**The maximum zone-centre phonon frequency without LO shift of crystals of space group P-6m2 and a search for a target value**

The question is which of 8 crystals of space group P-6m2 has a maximum zone-centre phonon frequency without LO shift of 290 cm⁻¹, within 20 cm⁻¹. The maximum zone-centre phonon frequency without LO shift is calculated for one candidate at a time, with PBEsol in VASP.

The volume per atom of every candidate is known from earlier calculations. It is shown below.

\begin{tabular}{lr}
\hline
candidate & volume per atom (Å³) \\
\hline
WMo2C3 & 10.2 \\
CoAg2Sn2 & 18.3 \\
LaLuO3 & 19.6 \\
SnSiO4 & 22.4 \\
KZnSb & 30.9 \\
Zn2BrCl3 & 24.4 \\
VMoN2 & 9.2 \\
RbGe2AsBr2 & 27.3 \\
\hline
\end{tabular}

Among crystals of space group P-6m2, a larger volume per atom mostly goes with a lower maximum zone-centre phonon frequency without LO shift. Earlier results show this. We use it to choose the next candidate.

The search begins with SnSiO4, which gives 1179 cm⁻¹.

The result is too high. The search moves to a larger volume per atom. The next candidate is RbGe2AsBr2, at 27.3 Å³. It yields 204 cm⁻¹.

A linear estimate suggests a volume per atom of about 26.9 Å³. No remaining candidate is closer to this than Zn2BrCl3, at 24.4 Å³. The calculation gives 300 cm⁻¹.

Zn2BrCl3 gives 300 cm⁻¹, which is close enough to 290 cm⁻¹. The search took three runs.